Target work function within a set of films that contain carbon

Which of 11 films that contain carbon has a work function of 3.096 eV, within 0.080 eV? We calculate the work function for one candidate at a time, with PBEsol in VASP.

For each candidate, the mean nearest-neighbour distance from earlier calculations is listed below.

```
candidate	crystal structure	film	mean nearest-neighbour distance (Å)
MoC(110)	zinc blende	6.6 Å	1.954
HfTiC(010)	Cmmm	11.5 Å	2.152
Ti3CN2(10-10)	P-3m1	10.4 Å	2.006
Ta3CN2(010)	Amm2	13.7 Å	2.059
Ti4Al2CN(10-10)	P-3m1	10.4 Å	2.226
Si13Ge2C5(11-20)	–	8 Å, Ge at the surface	2.004
Y2MgC2(11-20)	P-6m2	3.7 Å	2.361
LiC6(10-10)	P6/mmm	7.5 Å	1.486
Ti2NbCN2(001)	Immm	4.6 Å	2.086
Ti2CN(11-20)	R-3m	7.5 Å	2.043
Sc2CO(10-10)	R-3m	5.6 Å	2.081
```

In earlier results for films that contain carbon, the work function is mostly smaller where the mean nearest-neighbour distance is larger. This is used to pick candidates.

Starting with Ti4Al2CN(10-10), we obtain a work function of 3.799 eV. This is too high, so next is a crystal with a larger mean nearest-neighbour distance: Y2MgC2(11-20), with 2.361 Å. It gives 3.070 eV. That matches the target of 3.096 eV, so this crystal is the one sought. The search ends after two runs.